For ZrHf2RuN4 (Pmmm), the biaxial strain in the (001) plane that brings the in-plane stress to 7.481 GPa within 0.800 GPa was sought through calculations with PBE in VASP 6.6.1. Only the values -1.6, -0.8, +0.8 and +1.6 % can be sampled in the calculations.

Initially, a value of -8.226 GPa was obtained at -1.6 %.

Because more stretching needs more tensile stress, a value that is too low indicates on which side the next setting should lie. Accordingly, -0.8 % was tried, with a result of -4.008 GPa.

A linear estimate from the last two runs places the target near +1.38 %. The run was made at +1.6 %, the closest setting available, and gave 7.377 GPa.

This result is within the tolerance, so the search was concluded.